# Finding the pressure that gives a target minimum optical phonon frequency for Na2O (antifluorite)

Calculations with PBEsol in Quantum ESPRESSO were used to find the pressure at which the minimum optical phonon frequency of Na2O (antifluorite) is 275 cm⁻¹, within 2 cm⁻¹. Only 0, 2.5, 5 and 7.5 GPa can be run, and nothing in between.

Starting at 0 GPa gives 239 cm⁻¹.

Result of the first run is too low, and it was taken at the outermost setting. The search therefore continues on the only side left, with 2.5 GPa, giving 253 cm⁻¹.

A straight line through the last two runs hits the target at about 6.4 GPa. The nearest available setting is 7.5 GPa, which gives 276 cm⁻¹.

This meets the target within the tolerance. Total: three runs.

All runs described above, in the order they were made:

```
pressure (GPa),min. optical phonon at Γ (cm⁻¹)
0,239
2.5,253
7.5,276
```